# Finding the biaxial strain in its plane at which BN (single layer) reaches a chosen mean nearest-neighbour distance

Using VASP 6.6.1 with r2SCAN, several runs were made to find the biaxial strain in its plane at which BN (single layer) has a mean nearest-neighbour distance of 1.457 Å, allowing a difference of 0.002 Å. Only a fixed set of settings is available for the runs, namely 0, +0.8, +1.6 and +2.4 %.

Starting at +2.4 %, the calculated value is 1.479 Å. The current result is too high. From physics it is known that stretching a crystal usually moves its atoms apart. Following this, the next run used +0.8 % and gave 1.456 Å. The result is within the tolerance, so the search is complete after two runs. Interpolation between the runs gives about +0.870 % as the setting for exactly 1.457 Å.